We have 11 crystals that contain carbon and want the one whose minimum direct gap is 7.914 eV, give or take 0.200 eV. Using mBJ in VASP 6.6.1, we compute the minimum direct gap candidate by candidate. The geometries come from an earlier relaxation with PBEsol. Here are the candidates with their known mean atomic mass:

```
candidate	mean atomic mass (u)
Cs2PtC2 (P-3m1)	97
HfSiC2 (P6_3mc)	58
K2BiPCO7 (P2_1/m)	37
CO2 (P6_222)	15
Si2SnC3 (I-4m2)	35
Y3CF5 (P-62m)	42
Hf2CO6 (C2)	52
MgCdC2O6 (R-3)	26
ZrSiC2 (P6_3mc)	36
Al4C3 (R-3m)	21
CdCN2 (R-3m)	38
```

The choice is guided by earlier results for crystals that contain carbon, in which those with a higher mean atomic mass mostly have a smaller minimum direct gap.

1. Our first calculation, for HfSiC2, gives 1.767 eV.
2. Since the result is below the target, we pick Al4C3, with a lower mean atomic mass of 21 u. Result: 2.714 eV.
3. Below the target, so we choose CO2, whose mean atomic mass of 15 u is lower, and obtain 7.979 eV.

That is within the tolerance, so the search is over.